Among 10 crystals of space group P6/mmm, we look for a transverse speed of sound of 3.3 km/s, within 0.2 km/s. Calculations with PBEsol in the unnamed code test the candidates one after another.

We already have the mean atomic mass for all candidates:

\begin{tabular}{lr}
\hline
candidate & mean atomic mass (u) \\
\hline
InNi3Sn2 & 88 \\
In2Ni3Ag & 86 \\
Mn3Ge2Sn & 71 \\
YC2 & 38 \\
LaRu3B2 & 77 \\
CaPd5 & 95 \\
ZrB2 & 38 \\
ZrCo6Si6 & 47 \\
Ni3CuSn2 & 80 \\
VB2 & 24 \\
\hline
\end{tabular}

We can use a trend here. Earlier results for crystals of space group P6/mmm show that the transverse speed of sound is mostly lower where the mean atomic mass is higher. This points to the next candidate.

First up: In2Ni3Ag, with a transverse speed of sound of 2.2 km/s. Below target, so the search turns to a lower mean atomic mass. Mn3Ge2Sn has 71 u and gives 3.4 km/s. The result matches 3.3 km/s within the tolerance. The search among the crystals stops here.